AlB4As2N3 (Cm): finding the pressure that gives a chosen volume per atom

At what pressure does the volume per atom of AlB4As2N3 (Cm) reach 12.27 Å³, within 0.06 Å³? Calculations with r2SCAN+D3(BJ) in VASP answer this question. The available runs are limited to 0, 1, 2, 3 and 4 GPa.

Starting at 1 GPa, we obtain 12.89 Å³. At this stage the value is too high. Because pressure lowers the volume per atom, the search moves to 2 GPa. The result is 12.56 Å³. The last two runs define a straight line. It meets the target at roughly 2.9 GPa, so the next run is at 3 GPa. The value is 12.29 Å³. With this result the target is met within the tolerance. In total the search took three runs.